Goal: find the strain along [001] under uniaxial stress at which the maximum zone-centre phonon frequency without LO shift of AlCuPt2 (P4/mmm) reaches 261.4 cm⁻¹, within 0.7 cm⁻¹. Calculations with PBEsol in VASP 6.6.1 answer this. We can run at 0, +1.2, +2.4 and +3.6 %, nothing in between.

At 0 % the result is 264.8 cm⁻¹. First run at an end of the range: too high. Remaining settings all lie on one side, and +1.2 % is next, with 261.2 cm⁻¹.

Target reached within the tolerance after two runs, so no further runs are needed. Exactly 261.4 cm⁻¹ would need about +1.13 %, interpolated between the runs.